Which of 10 crystals that contain tellurium has a formation energy of -0.16 eV/atom, within 0.02 eV/atom? The formation energy is calculated for one candidate at a time with rev-vdW-DF2 in VASP 6.6.1.

The mean atomic mass is available for all candidates before the search. The list follows.

```
candidate    structure  mean atomic mass (u)
Sn4Te5S3            Pm                 100.8
WMoTeSe3         P-3m1                 107.4
Sc2TeSe2          R-3m                  75.1
VTeSe            P-6m2                  85.8
Sb6Te3Se4S2        P-1                  99.6
Ge2Sb4Te7Se         Cm                 114.6
Mo2TeSe2S         P3m1                  84.9
Ge2SbTe2I3        Cmcm                 112.9
ZnPbTe2          P-6m2                 131.9
ReSnTe2S2        P-6m2                 104.0
```

Earlier results for crystals that contain tellurium show that a higher mean atomic mass mostly goes with a higher formation energy. This guides the choice of candidates.

Starting with Sc2TeSe2 gives -1.51 eV/atom. The result is below the target. The next candidate should have a higher mean atomic mass. ZnPbTe2, at 131.9 u, gives -0.16 eV/atom. That is close enough to -0.16 eV/atom. This crystal is the one looked for.